Finding the biaxial strain in the (0001) plane that gives GeO2 (P3_121) its target electronic permittivity

The question for GeO2 (P3_121) is at which biaxial strain in the (0001) plane its electronic permittivity reaches 2.88, within 0.01. We answer it with r2SCAN calculations in the unnamed code. The choice is restricted to the settings we can actually run, which are -3, -1.5, 0, +1.5 and +3 %.

At 0 %, the first result is 2.95.
Since the result is too high and a single run gives no direction, we add a run at −3 %, which gives 3.03.
A straight line through the last two runs reaches the target at about +2.6 %. The nearest available setting is +3 %, which gives 2.88.
The search ends here, since this is within the tolerance. Total: three runs.